Which of the 11 crystals of space group R-3m that contain sulfur reaches an elastic constant C11 of 102.3 GPa, within 2.0 GPa, follows from calculations with PBEsol in Quantum ESPRESSO 7.5, run for one candidate at a time.

The table below lists the mean nearest-neighbour distance for each candidate, taken from earlier calculations.

| candidate | mean nearest-neighbour distance (Å) |
|---|---|
| NaInS2 | 2.6931 |
| RbLaS2 | 3.0017 |
| KLaS2 | 2.9648 |
| NaScS2 | 2.6410 |
| LiInS2 | 2.6266 |
| CsLaS2 | 3.0408 |
| LiSbS2 | 2.6876 |
| K4SeS | 3.1888 |
| AlAuS2 | 2.3142 |
| RbBiS2 | 2.9515 |
| PbSnS2 | 2.8921 |

In earlier results for crystals of space group R-3m that contain sulfur, the elastic constant C11 is mostly lower when the mean nearest-neighbour distance is larger. The candidates are chosen with this in mind.

Starting with NaInS2, the search obtains 108.4 GPa. Too high. A candidate with a larger mean nearest-neighbour distance follows, namely PbSnS2 at 2.8921 Å, and yields 103.0 GPa. This crystal meets the target of 102.3 GPa, so no further candidate follows.